For SnBr2 (Pnma), the biaxial strain in the (001) plane is sought at which a density of 5.064 g/cm³ is obtained, with a tolerance of 0.006 g/cm³. All runs were carried out with rev-vdW-DF2 in VASP. The set of settings for which runs are possible is limited to -3.6, -2.4, -1.2 and 0 %.

The initial run is performed at 0 % and gives 4.976 g/cm³.

The last value was found to be too low. This points to the side of -2.4 %, because stretching a crystal usually lowers its density, and a value of 5.065 g/cm³ was obtained with that setting.

The result therefore agrees with the target of 5.064 g/cm³ within the tolerance, so no further runs were made. In total, two runs were required.